The task is to find, among 12 crystals that contain cobalt, a crystal whose density of states near the Fermi level is 1.00 states/eV per atom within 0.03 states/eV per atom. Calculations with PBE in FLEUR MaX-R8.1 treat one candidate after another. Below, the mean atomic mass is listed for each candidate. These values are already known.

```
candidate            mean atomic mass (u)
MnCoTe2 (P-3m1)                      92.3
FeCoB2 (Pmc2_1)                      34.1
CoNiPd2 (Cm)                         82.6
FeCo3 (P-3m1)                        58.2
TaCo2 (cubic Laves)                  99.6
MnFeCo3Pd3 (P4mm)                    75.9
FeCo2Pt (Heusler)                    92.2
Co2IrSi6 (I4/mmm)                    53.2
InCoAgPd (P3m1)                      97.0
MnFe3CoPd3 (P-4m2)                   75.1
CoCuRu2 (P-6m2)                      81.2
Co3RuSi3Ge (R3)                      54.3
```

For crystals that contain cobalt, previous calculations show a trend: the mean atomic mass and the density of states near the Fermi level mostly rise together. A higher mean atomic mass therefore suggests a higher density of states near the Fermi level.

1. We begin with CoNiPd2. Its density of states near the Fermi level comes out as 1.22 states/eV per atom.
2. This is too high, so a crystal with a lower mean atomic mass is next: MnFeCo3Pd3, with 75.9 u. It gives 0.94 states/eV per atom.
3. The last value is too low. A higher mean atomic mass points to CoCuRu2, at 81.2 u, which gives 1.01 states/eV per atom.

The search stops here, since this crystal meets the requirement. It took three runs.